Finding a wanted mean nearest-neighbour distance among crystals of space group P4/nmm

Calculations with PBE+D3(BJ) in VASP are run on 11 crystals of space group P4/nmm, one after the other, until one has a mean nearest-neighbour distance of 2.392 Å within 0.020 Å. The mean atomic mass of each candidate is already known. It is listed below.

```
candidate,mean atomic mass (u)
LuBiS2O,93
Sb2Te2O,103
Bi2Te2O,138
CuSe,71
LiMgBi,80
P2Te2O,67
BaSnF4,55
Fe2TeSe,80
Bi2Se2O,118
ZrSiTe,82
As2Te2O,84
```

In earlier results for crystals of space group P4/nmm, mean atomic mass and mean nearest-neighbour distance mostly rise together. We pick candidates with this in mind.

1. Bi2Te2O is calculated first. The mean nearest-neighbour distance is 2.725 Å.
2. The result exceeds the target. We move to LuBiS2O, with a lower mean atomic mass of 93 u, and get 2.452 Å.
3. This is too high. A crystal with a lower mean atomic mass is next: As2Te2O, with 84 u. It gives 2.490 Å.
4. As2Te2O did not follow the expected trend. Its result moved away from the target, so the mean atomic mass does not explain everything. The search continues. To bring the value down, a crystal with a lower mean atomic mass is chosen. This is CuSe (71 u), which gives 2.425 Å.
5. Drawing a straight line through the last two results gives a mean atomic mass near 64 u. Next is P2Te2O, with 67 u. It gives 2.383 Å.

This crystal matches the target. No further candidates are needed.